This entry follows a search through 9 lead-doped crystals for a substitution energy of 1.2 eV, within 0.2 eV. Each candidate is calculated in turn with PBE, using VASP.

From earlier calculations, the candidates have the following values of distance to the site's neighbours:

```
candidate  crystal structure                      defect  mean distance to neighbours (Å)
GaAlN2                   R3m  Pb-doped, cell of 28 atoms                            2.265
ZrSnTe                P4/nmm  Pb-doped, cell of 24 atoms                            3.242
Al5GaN6                 P31m  Pb-doped, cell of 36 atoms                            2.255
Ag2BrCl                 Imma  Pb-doped, cell of 32 atoms                            2.961
TiAl2               I4_1/amd  Pb-doped, cell of 24 atoms                            2.928
CuBiTeO               P4/nmm  Pb-doped, cell of 32 atoms                            3.222
AlGa3O6                   R3  Pb-doped, cell of 40 atoms                            2.277
In6SbP5                   Pm  Pb-doped, cell of 24 atoms                            2.735
Al2PN                   P3m1  Pb-doped, cell of 36 atoms                            2.587
```

Earlier results for lead-doped crystals show that those with a larger distance to the site's neighbours mostly have a lower substitution energy. This helps decide which candidate to try next. We start with Pb-doped Al2PN, which gives 1.8 eV. Too high. We move to a larger distance to the site's neighbours and try Pb-doped In6SbP5 (2.735 Å), which gives 1.2 eV. This crystal is the one we were after, and the search ends.